Worked example: choosing from films that contain gallium by ionisation energy

Among 15 films that contain gallium, which one has an ionisation energy equal to 7.585 eV, to within 0.100 eV? We answer this by calculating the ionisation energy of candidates in turn, using LDA in GPAW 26.7.0. All geometries were taken from earlier relaxations with PBEsol. The table below gives the band gap of each candidate, taken from earlier calculations.

```
candidate,crystal structure,film,band gap (eV)
GaCuS2(11-20),P3m1,5.6 Å,0.89
GaNO4(100),I-4,9.1 Å,3.07
AlGaAsN(11-20),P3m1,3.5 Å,2.12
CsGaSe3(010),P2_1/c,12.8 Å,1.75
GaIn2P3(100),I-4m2,4.0 Å,1.41
AlGaSbP(11-20),R3m,8.3 Å,0.90
GaTlAsP(11-20),P3m1,4.1 Å,1.61
LiGaO2(100),Pna2_1,5.4 Å,3.45
Ga2AsP(11-20),R3m,3.9 Å,1.64
AlGaO3(100),C2/m,5.9 Å,3.06
GaP(10-10),wurtzite,13.3 Å,1.28
GaAgSe2(110),I-42d,6.3 Å,1.35
Ga5As3P2(100),Imm2,7.9 Å,0.99
GaCuSe2(110),I-42d,5.9 Å,0.65
Ga3AsP2(100),Cmc2_1,17.5 Å,1.16
```

Earlier results for films that contain gallium show that those with a larger band gap mostly have a higher ionisation energy. We use this to guide the choice.

The search opens with Ga5As3P2(100), which gives 5.305 eV. Since the value is too low, we choose GaNO4(100), with a larger band gap of 3.07 eV, and obtain 7.992 eV. From a linear estimate, a band gap of about 2.75 eV should hit the target. Of the remaining crystals, AlGaO3(100) is closest at 3.06 eV, and its result is 7.604 eV. With this result we have found the crystal sought, and the search ends.